Among 9 sheets that contain antimony, we look for an electron affinity of 4.361 eV within 0.030 eV, calculating one candidate after another with r2SCAN+rVV10 in VASP. The crystal structures had been relaxed with PBE before these calculations. Below is the band gap of each candidate, as obtained in earlier calculations.

```
candidate      band gap (eV)
BiSb3Te6                0.93
Sb2Te3                  0.91
BiSbTe2Se               0.90
ScBiSb2Te4Se2           1.10
Sc3SbTe6                0.82
BiSb3Se6                0.80
ScSbTe2Se               0.67
Sb2S3                   0.89
ScSb3Te6                0.89
```

The choice is guided by earlier results for sheets that contain antimony: where the band gap is larger, the electron affinity is mostly smaller.

1. We begin with Sb2S3, which gives 5.167 eV.
2. Since the value is above the target, we turn to ScBiSb2Te4Se2, with a larger band gap of 1.10 eV. It returns 4.349 eV.

This is within the tolerance, so this crystal is the one sought.